Calculations with MS2 in GPAW are used to answer one question: at which strain along [001] under uniaxial stress does TlBr (rock salt) reach a minimum direct gap of 2.03 eV, within 0.01 eV? Before these calculations, each structure had been relaxed with PBEsol. The available settings are limited to -1.2, 0, +1.2 and +2.4 %. Other settings cannot be computed.

Our first run is at 0 %. It yields 2.07 eV. We are above the target so far. To learn which way to go, we calculate at +1.2 % as well, which gives 2.10 eV. A straight line through the last two runs reaches the target at about -1.6 %. The nearest available setting is -1.2 %, which gives 2.03 eV. This is within the tolerance of the target, so the search ends after three runs.